At which pressure does the mean nearest-neighbour distance of GeSb2Se4 (I-4m2) reach 2.7733 Å, within 0.0010 Å? This section answers the question with PBEsol calculations in the unnamed plane-wave code. The runs can only be made at the following settings: 0, 0.5, 1 and 1.5 GPa.

The first run, at 0 GPa, gives 2.7908 Å. We know that pressure usually brings the atoms closer together. With the current value too high, this points to 1 GPa as the next setting, which gives 2.7731 Å. This meets the tolerance, and the search finishes.